**The biaxial strain in the (0001) plane that brings SrAlSiH (P3m1) to a chosen elastic constant C11**

The goal is to find the biaxial strain in the (0001) plane at which the elastic constant C11 of SrAlSiH (P3m1) comes to 165.6 GPa, give or take 0.9 GPa. The tool for this is PBEsol, run in Quantum ESPRESSO 7.5. The calculations could be run only at -2.25, -1.5, -0.75 and 0 %.

At 0 %, the first calculation yields 153.0 GPa. The first run sat at one end of the range of settings, and its result came out too low. That leaves settings on one side only. The next run, at -1.5 %, gives 165.1 GPa. That counts as a match for 165.6 GPa. The search stops after two runs.